### Solving for biaxial strain in the (100) plane: the mean nearest-neighbour distance of Al8GaInAs10 (Cm)

The task: find the biaxial strain in the (100) plane at which Al8GaInAs10 (Cm) has a mean nearest-neighbour distance of 2.4989 Å, to within 0.0020 Å. We compute with PBE in VASP. Only -2, -1, 0, +1 and +2 % are available as settings for the runs.

The first run, at 0 %, gives 2.4863 Å.

The current result is too low. We use the fact that stretching a crystal usually moves its atoms apart and choose +2 % as the next setting. This run gives 2.4992 Å.

The result meets the target 2.4989 Å within the tolerance, and we stop here after two runs.